The aim here is to find at which biaxial strain in the (001) plane the band gap of Si2GeO6 (C2) comes to 4.477 eV, within 0.004 eV. I answer this with PBE calculations in VASP 6.6.1. Before these calculations, I had relaxed all structures with PBEsol. Calculations can be carried out only at the following settings: 0, +0.75, +1.5 and +2.25 %.

I started the search at 0 %, which gave 4.557 eV.

Starting from an extreme setting gave a value that was too high. With every remaining setting on one side, +1.5 % was tried next, and the result was 4.505 eV.

A straight line through the last two runs reaches the target at about +2.31 %. The nearest available setting is +2.25 %, which gave 4.477 eV.

This lies within the tolerance around the target of 4.477 eV, so I ended the search after three runs.